The question is which of 10 crystals of space group Im-3 has a maximum zone-centre phonon frequency without LO shift of 396.26 cm⁻¹, within 20.00 cm⁻¹. Candidates were calculated one after another with MACE-MPA-0 using MACE.

Values of the volume per atom, obtained in earlier calculations, are available for all candidates and are listed below.

```
candidate    volume per atom (Å³)
TaAl12                       16.8
LaRu4P12                     15.7
Hf4Cd3SnO12                  13.1
Hf4Zn3SnO12                  12.2
Hf4Hg3SnO12                  13.4
CaCu3Os4O12                  10.7
YOs4P12                      15.5
Mg3Hf4SnO12                  12.1
NbAl12                       16.9
EuRu4P12                     15.7
```

The selection was guided by earlier results for crystals of space group Im-3, in which a larger volume per atom is mostly accompanied by a lower maximum zone-centre phonon frequency without LO shift. The first candidate is TaAl12, whose maximum zone-centre phonon frequency without LO shift was calculated as 314.06 cm⁻¹. This result is too low, so a candidate with a smaller volume per atom was taken next: LaRu4P12, with a volume per atom of 15.7 Å³. It gave 409.78 cm⁻¹. Since the result corresponds to the target of 396.26 cm⁻¹, this crystal was taken as the one sought.